Searching crystals that contain tellurium for a target density

The question is which of 11 crystals that contain tellurium reaches a density of 7.127 g/cm³, with a tolerance of 0.100 g/cm³. PBEsol calculations in VASP test one candidate at a time.

Already available for each candidate is its mean atomic mass, as follows.

| candidate | structure | mean atomic mass (u) |
|---|---|---|
| Ag2HgSiTeSe3 | Cm | 101.12 |
| Cu4GeTe5 | R-3m | 96.48 |
| SnPb3Te2Se2 | R3m | 144.18 |
| LaInTeS | R3m | 103.35 |
| NaGaTeS | R3m | 63.09 |
| Hf4Te3SeS4 | R3m | 108.66 |
| AgBiTeO | P4/nmm | 115.11 |
| TiTeO | P3m1 | 63.82 |
| K2Ag2TeSe | P4mm | 83.42 |
| ZnCd4Te3Se2 | Imm2 | 105.58 |
| Hg4Te3S | P-43m | 152.15 |

Among crystals that contain tellurium, a higher mean atomic mass mostly goes with a higher density, according to earlier results. The choice of candidate follows this. The first calculation, for AgBiTeO, gives 9.305 g/cm³. The result is too high. Next is K2Ag2TeSe, whose mean atomic mass is lower at 83.42 u, and it gives 5.085 g/cm³. By a straight line through the last two results, the target lies at a mean atomic mass of roughly 98.75 u. Next is Cu4GeTe5 (96.48 u), with a result of 7.763 g/cm³. The results and the rule behind the search point to a mean atomic mass between 83.42 u and 96.48 u, and none of the untried candidates lies within that range. Of the crystals computed in three runs, Cu4GeTe5 came closest, at 7.763 g/cm³.